Here is the search for a mean nearest-neighbour distance of 2.768 Å, within 0.030 Å, among 14 crystals that contain tin. Each candidate was calculated in turn with r2SCAN in VASP. Here are the known values of the mean atomic mass for all the candidates.

```
candidate   structure  mean atomic mass (u)
Ba3Zr2SnO9       Cmmm                  57.1
HfSnCO            R3m                  81.3
Si7Sn9             Cm                  79.1
ZnSnSbP          Pmm2                  84.2
SnSb             Pmna                 120.2
SiGe2SnO8          Pm                  35.0
Cu5Sn             R32                  72.7
CdSnSe2         P-4m2                  97.3
PbSnS2           R-3m                  97.5
HfTi5Sn4         P4/m                  89.3
MgSnP          P4/nmm                  58.0
Ni2CuSn         F-43m                  74.9
Sn4TeSeS2       I-4m2                  93.2
Ba3HfSn2O9       Cmmm                  64.8
```

Among crystals that contain tin, a higher mean atomic mass has mostly gone with a larger mean nearest-neighbour distance in earlier results. That steered which candidate I picked next.

HfSnCO came first and gave 2.222 Å. Since the result was too low, I moved to a crystal with a higher mean atomic mass, SnSb (120.2 u), and got 3.081 Å. Going by a straight line through the last two results, a mean atomic mass of about 106.0 u should hit the target. That made PbSnS2, with 97.5 u, the next choice, and it gave 2.932 Å. The value was above the target. Going to a lower mean atomic mass meant ZnSnSbP, at 84.2 u, which gave 2.508 Å. Drawing a straight line through the last two points suggests a mean atomic mass of roughly 92.4 u. The closest remaining candidate is Sn4TeSeS2, at 93.2 u, which gave 2.905 Å. The last two results, joined by a straight line, point to a mean atomic mass of about 90.1 u. Among those left, HfTi5Sn4 is closest with 89.3 u. Its result was 2.773 Å. This one fits, and the search ended after six runs.